## Finding the pressure at which MgSnN2 (P3m1) reaches a target minimum optical phonon frequency

We sought the pressure at which the minimum optical phonon frequency of MgSnN2 (P3m1) reaches 115.82 cm⁻¹, within 0.60 cm⁻¹, using PET-OMAD-S calculations in UPET. Within this study, runs can be made at 0, 5, 10 and 20 GPa and at no other setting.

Starting from 5 GPa, we obtain 120.44 cm⁻¹. Being too high, the result alone does not indicate the way to go, so we tried 0 GPa next and obtained 128.48 cm⁻¹. Linear estimation from the last two results places the target near 7.9 GPa, so we ran 10 GPa, which yields 118.95 cm⁻¹. The last step went in the right direction but not far enough, so we continued to 20 GPa, which gives 116.11 cm⁻¹. No further settings were tried, as this value falls within the tolerance. The search thus required four runs.